The task is to find, among 11 oxygen-doped crystals, a crystal whose change in volume per atom is 0.6 %, with a tolerance of 0.1 %. Each candidate is calculated in turn using PBEsol in VASP. The following table shows the distance to the site's neighbours of the candidates, as found in earlier calculations.

| candidate | crystal structure | defect | mean distance to neighbours (Å) |
|---|---|---|---|
| MgSiN2 | Pna2_1 | O-doped, cell of 32 atoms | 1.81 |
| TaNbCN | P3m1 | O-doped, cell of 36 atoms | 2.27 |
| EuF2 | fluorite | O-doped, cell of 24 atoms | 2.36 |
| V2N | P-31m | O-doped, cell of 27 atoms | 2.00 |
| Sn3N4 | P6_3/m | O-doped, cell of 28 atoms | 2.09 |
| TaWN2 | P-6m2 | O-doped, cell of 36 atoms | 2.28 |
| Zr3CN2 | I4/mmm | O-doped, cell of 30 atoms | 2.37 |
| ZnSnN2 | R3m | O-doped, cell of 28 atoms | 2.18 |
| Hf4C3N | R-3m | O-doped, cell of 32 atoms | 2.33 |
| MnS | R-3m | O-doped, cell of 28 atoms | 2.24 |
| YSc2N3 | P2/m | O-doped, cell of 24 atoms | 2.33 |

For oxygen-doped crystals, previous results indicate that the change in volume per atom is mostly smaller where the distance to the site's neighbours is larger. The search makes use of this when choosing the next crystal. The first candidate is O-doped EuF2, whose change in volume per atom comes out as −1.4 %. That is too low, so the next candidate is a crystal with a smaller distance to the site's neighbours: O-doped V2N, whose distance to the site's neighbours is 2.00 Å. It gives 0.2 %. The result is below the target. We therefore move to a smaller distance to the site's neighbours and take O-doped MgSiN2 (1.81 Å), which gives 1.5 %. The search ends here without a match. Judging by the results so far and the rule that guided the search, the crystal sought should have a distance to the site's neighbours between 1.81 Å and 2.00 Å, yet none of the candidates still untried falls in that range. The closest result was that of O-doped V2N, at 0.2 %.